# Adjusting the pressure to set the lattice parameter a of Al2Pt (antifluorite)

The question was at which pressure the lattice parameter a of Al2Pt (antifluorite) would reach 5.8675 Å, within 0.0030 Å. Calculations with r2SCAN in the unnamed code were used to answer it. Calculations could be performed at 0, 1.5, 3 and 4.5 GPa, and at these settings alone.

The value obtained in the first run, at 0 GPa, was 5.9071 Å. The value obtained so far was too high. Since pressure usually shortens the lattice parameters, the next run used 3 GPa, which gave 5.8672 Å. The result was therefore close enough to the target of 5.8675 Å, and no further runs were made. Between the runs, a value of exactly 5.8675 Å was estimated to lie at about 2.98 GPa.